Setting biaxial strain in the (001) plane so that AgP2 (P2_1/c) has the wanted in-plane stress

Search over biaxial strain in the (001) plane for AgP2 (P2_1/c): the in-plane stress should come to −1.267 GPa within 0.200 GPa. Calculations: PBEsol, VASP. Only the settings -2, -1, +1 and +2 % are open for runs.

The first run, at +2 %, gives 2.164 GPa. So far the result is too high. Because more stretching needs more tensile stress, the search moves to +1 %. The result there is 1.132 GPa. From a linear estimate, the target lies at about −1.3 %. Running the nearest setting, −1 %: −1.240 GPa. That lies close enough to the target of −1.267 GPa, and the search stops here after three runs.